### A search among crystals that contain silicon for a wanted value of longitudinal speed of sound

The aim was to find, among 17 crystals that contain silicon, a crystal whose longitudinal speed of sound is 7.933 km/s to within 0.300 km/s. Each candidate was calculated separately using PBE in the unnamed plane-wave code.

Earlier calculations provide the mean nearest-neighbour distance for every candidate, as shown in the following table.

| candidate | mean nearest-neighbour distance (Å) |
|---|---|
| BaSi2 (P4_332) | 2.7693 |
| In2SiGeO7 (Imma) | 1.9121 |
| SiSn7 (P3m1) | 2.7781 |
| Si2B13 (R-3m) | 1.7936 |
| Zr3Si3N8 (P-6) | 1.8429 |
| Mg4Si3SnN8 (R3m) | 1.8352 |
| HfSiGeSnO8 (Cmm2) | 1.8835 |
| SiC (P-6m2) | 1.7684 |
| CaSiGe (R3m) | 2.6941 |
| Zn4SiGeO8 (I-4) | 1.7922 |
| WSiGe (Pmmn) | 2.6417 |
| W2SiC (P4/mmm) | 2.3571 |
| Si3Ge3N8 (R-3m) | 1.8496 |
| MgZnSi4O10 (Amm2) | 1.7466 |
| Si2N2O (Imm2) | 1.6772 |
| SiGe3Sn3C (R3m) | 2.2875 |
| NbSiC2 (P3m1) | 1.9748 |

Among crystals that contain silicon, a larger mean nearest-neighbour distance has generally gone together with a lower longitudinal speed of sound in earlier results. The selection here is guided accordingly.

1. The calculation for W2SiC, the first candidate, gives 5.199 km/s.
2. Since the result is below the target, I chose a crystal with a smaller mean nearest-neighbour distance, namely HfSiGeSnO8 (1.8835 Å), which gave 7.338 km/s.
3. A linear estimate from the last two results points to a mean nearest-neighbour distance near 1.7518 Å. The closest remaining candidate is MgZnSi4O10, at 1.7466 Å, which gives 8.566 km/s.
4. Draw a straight line through the last two points. It reaches the target at a mean nearest-neighbour distance of roughly 1.8172 Å. Mg4Si3SnN8, at 1.8352 Å, is the closest match left. It gives 7.935 km/s.

The result agrees with 7.933 km/s, which identifies this crystal as the one sought.